We searched for the biaxial strain in the (010) plane that gave VW2MoS8 (Pmm2) a strain normal to the plane of 0.40 %, within 0.04 %. The calculations used GFN1-xTB in tblite. The answer had to come from runs at -1.5, -0.75, +0.75 and +1.5 %. Those were the only settings allowed.

The first run was at +1.5 %. It gave -0.40 %. We had a value that was too low. The physics was clear: a crystal that is stretched in a plane usually gets thinner across it. So -0.75 % came next. Its result was 0.19 %. Fitting a straight line to the last two points gave about -1.55 %. At -1.5 %, the nearest available setting, the value was 0.39 %. That met the tolerance. The search was over after three runs.